Locating the pressure at which WMoS4 (P-6m2) attains a prescribed density

For WMoS4 (P-6m2), the aim is to find the pressure at which the density comes to 6.935 g/cm³ within 0.006 g/cm³. Calculations with PET-OMAD-S+D3(BJ), carried out in UPET 0.3.1, settle the matter. Runs are possible at no settings other than 0, 0.5, 1 and 1.5 GPa, so the question can be answered only to within the spacing of this set.

A first calculation at 0 GPa yields 6.886 g/cm³. It is known that pressure raises the density. With the current value too low, this fixes the side on which the search must continue, and the run with 0.5 GPa returned 6.931 g/cm³. This meets the target 6.935 g/cm³ within the tolerance, which concludes the search after two runs.